Target: a volume per atom of 10.11 Å³ for Al2Ga2SiO8 (C2/m), within 0.02 Å³. The setting varied is biaxial strain in the (001) plane, and the volume per atom is calculated with PBE using VASP. Only the following settings can be checked: -1.6, -0.8, 0, +0.8 and +1.6 %.

At 0 %, the starting point, the result is 10.21 Å³.

So far the value is too high, and stretching a crystal usually gives it more volume. On that basis -1.6 % is next. Outcome: 9.99 Å³.

A straight line through the last two runs reaches the target at about -0.73 %. The nearest available setting is -0.8 %, which gives 10.10 Å³.

This lies within tolerance of the target of 10.11 Å³, and the search ends after three runs.